Calculations with rigid-ion Morse in LAMMPS search 15 crystals of space group P4/mmm for an elastic constant C13 of 146.79 GPa, within 3.00 GPa. One candidate is calculated at a time. The mean nearest-neighbour distance of every candidate is known from earlier calculations. It is listed in the following table.

```
candidate,mean nearest-neighbour distance (Å)
Ba2TiSnO6,2.173
Ba3Zr2SnO9,2.251
Ba2SrZr3O9,2.261
BaZrFe2O6,2.070
BaCaSn2O6,2.191
Ba3ZrSn2O9,2.238
CaTi2ZnO6,2.073
BaSrTi2O6,2.143
Ba2CaSn3O9,2.203
BaSr2Zr3O9,2.255
SrZrAl2O6,1.990
SrAl2SnO6,2.005
Sr2ZrTiO6,2.147
CaZrAl2O6,1.971
Ca3MgO4,2.267
```

Among crystals of space group P4/mmm, a larger mean nearest-neighbour distance mostly goes with a lower elastic constant C13, according to earlier results. The search made use of this.

1. First, Ba2SrZr3O9 is tried. It gives an elastic constant C13 of 79.12 GPa.
2. The result is below the target. So the next candidate has a smaller mean nearest-neighbour distance: SrZrAl2O6, at 1.990 Å. It gives 142.01 GPa.
3. This falls short of the target. CaZrAl2O6 is chosen next, since its mean nearest-neighbour distance of 1.971 Å is smaller. The result is 146.58 GPa.

This crystal is therefore the one sought.